We look for the share of Cu replaced by Al at which ScCu (CsCl type) has a volume per atom of 19.158 Å³ (to within 0.100 Å³), using MACE-MPA-0 in MACE 0.3.16. Runs can be performed at 0, 25, 50, 75 and 100 %, but not at any intermediate setting.

A first run at 25 % gives 17.669 Å³. The result falls short of the target, and with one point the direction is unclear. At 75 % we obtain 18.921 Å³. The trend is right but the step was too short, so we run at 100 % and get 19.560 Å³. The search ends without a match. Results for 75 % and 100 %, two adjacent settings, enclose 19.158 Å³ but both miss the tolerance. We report 75 %, at 18.921 Å³, as the closest, and estimate from a straight line that the target would be reached at about 84 %.